At which pressure does the lattice parameter a of Ti2CO2 (I-4m2) come to 3.2208 Å, within 0.0020 Å? Runs with PBEsol in VASP were made to find out. The set of settings was fixed in advance at 0, 3, 6, 9 and 12 GPa, so runs could be made at these values only.

The first run, at 0 GPa, gave 3.2634 Å.
So far the value had been too high. It is known that pressure usually shortens the lattice parameters. On that basis 6 GPa was chosen next, and it gave 3.2467 Å.
A linear estimate from the last two runs put the target at about 15.3 GPa. The run was made at 12 GPa, the nearest available, and gave 3.2211 Å.
Target met: 3.2211 Å at 12 GPa, after three runs.